Which of the crystals that contain tin has the desired elastic constant C12?

Here, 11 crystals that contain tin are candidates for an elastic constant C12 of 140 GPa, with a tolerance of 10 GPa. Their elastic constants C12 are calculated singly with SevenNet-0, run in SevenNet, until one fits.

The table below lists the candidates together with their mean nearest-neighbour distance, as obtained in earlier calculations.

```
candidate	structure	mean nearest-neighbour distance (Å)
CaSnO3	R-3	2.1298
Ge3Sn3N8	R-3m	2.0601
Cs2SnPbF6	P4/mmm	2.6076
SnS	rock salt	2.9249
Si2Sn2C	R3m	2.2678
GeSnCO	P3m1	2.1244
CaAl2SnO6	R-3	1.9628
Co4SnP	P-6m2	2.3822
Ca3SnSe	Pm-3m	2.9349
ZnSn3Te4	Pm-3m	3.1236
Cd3SnO	Pm-3m	2.5559
```

Among crystals that contain tin, previous calculations indicate that a larger mean nearest-neighbour distance usually goes with a lower elastic constant C12. This trend informs which candidate to examine next. Calculated first, Co4SnP has an elastic constant C12 of 393 GPa. The result exceeds the target, and the search turns to a larger mean nearest-neighbour distance. The choice is ZnSn3Te4, at 3.1236 Å, which yields 11 GPa. A linear estimate from the last two results gives a mean nearest-neighbour distance of about 2.8732 Å. SnS is nearest among those left. Its mean nearest-neighbour distance is 2.9249 Å, and it gives 23 GPa. With the value below the target, Cd3SnO is chosen for its smaller mean nearest-neighbour distance of 2.5559 Å. Its result is 63 GPa. No crystal emerged from this search. According to the results and the rule that steered it, the crystal in question ought to have a mean nearest-neighbour distance of between 2.3822 Å and 2.5559 Å, but none of the candidates still untried lies there. The nearest value, 63 GPa, belonged to Cd3SnO.